For Cu2GeSnO6 (Pmm2), which biaxial strain in the (001) plane brings the density to 5.64 g/cm³? We accept a result within 0.01 g/cm³. Calculations are done with rev-vdW-DF2, using VASP. The setting is limited to a fixed set. It can take -1.5, -1, -0.5 and 0 %, and nothing in between.

The first run is at 0 %. It gives 5.60 g/cm³. The current result is too low. We know that stretching a crystal usually lowers its density. So we move to −1 %. The result there is 5.67 g/cm³. Draw a straight line through the last two points. It hits the target near −0.57 %. The next run is at −0.5 % and gives 5.64 g/cm³. That is close enough to 5.64 g/cm³. We stop here.